## The strain along [100] under uniaxial stress at which SnO2 (rutile) reaches a target transverse strain

This section records a search for the strain along [100] under uniaxial stress that brings the transverse strain of SnO2 (rutile) to −0.6 %, with a tolerance of 0.1 %. All runs use PW91 in VASP 6.6.1. Calculations are available only at the following settings: -1.5, -0.75, +0.75 and +1.5 %.

The search begins at −0.75 %, which gives 0.3 %.
It is known that a crystal that is stretched in one direction usually shrinks across it. With the current value too high, the next run therefore uses +1.5 % and returns −0.6 %.
As this falls within the tolerance, the search is complete.